### Tuning the minimum direct gap of GaInO3 (R-3) by varying the pressure

For GaInO3 (R-3), which pressure gives a minimum direct gap of 2.43 eV, to within 0.03 eV? Calculations with PBEsol, run in Quantum ESPRESSO, will tell us. The set of available settings is limited to 0, 4, 8 and 16 GPa.

Starting at 4 GPa, we obtain 2.02 eV. The result is below the target. To find which way to go, we make a second run at 0 GPa, which gives 1.86 eV.

From a straight line through the two most recent points, the target lies near 14.3 GPa. At 16 GPa, the nearest available setting, the result is 2.41 eV. That is within the tolerance, so the search finishes after three runs.